The task is to set the biaxial strain in the (001) plane so that the minimum direct gap of Cs2AlGaS4 (C2) is 3.77 eV, give or take 0.01 eV. We use r2SCAN calculations in GPAW. The runs are limited to -2.4, -1.2, 0, +1.2 and +2.4 %.

The first result, at +2.4 %, is 3.68 eV.

The search started at one end of the range, and the result was too low. That leaves only the settings on one side. I chose +1.2 % for the next run. The result was 3.72 eV.

A linear estimate from the last two runs gives about −0.3 %. The closest setting we have is 0 %. The run there gives 3.76 eV.

This result is within the tolerance. The search took three runs in total.